# SiGeN2O (P2_1): finding the right biaxial strain in the (100) plane for a target minimum direct gap

Task: tune the biaxial strain in the (100) plane until SiGeN2O (P2_1) has a minimum direct gap of 3.491 eV, within 0.020 eV. All runs are PBE in GPAW with local orbitals. The available settings are limited to 0, +0.75, +1.5 and +2.25 %, and the answer must be sought among these.

Run 1 at 0 % gives 3.608 eV.

Since the first run already used an extreme setting and its value was too high, the search can only move one way. +1.5 % is next and gives 3.367 eV.

Going by a linear estimate, about +0.73 %. The nearest setting is +0.75 %, giving 3.492 eV.

That is within the tolerance, so the search stops here after three runs.